This section searches for the biaxial strain in the (0001) plane that brings the volume per atom of SiGe (wurtzite) to 21.637 Å³, within 0.060 Å³. All runs use Tersoff in LAMMPS 22 Jul 2025. Only the settings 0, +1.2, +2.4 and +3.6 % are open to us for calculations.

At +3.6 %, our first run yields 22.501 Å³. So far the result is too high. We know that stretching a crystal usually gives it more volume. This points to +2.4 %, which yields 22.084 Å³. Drawing a straight line through the last two results, we place the target at about +1.1 %. At +1.2 %, the nearest setting we can use, the result is 21.674 Å³. Since the value is within the tolerance, the search ends.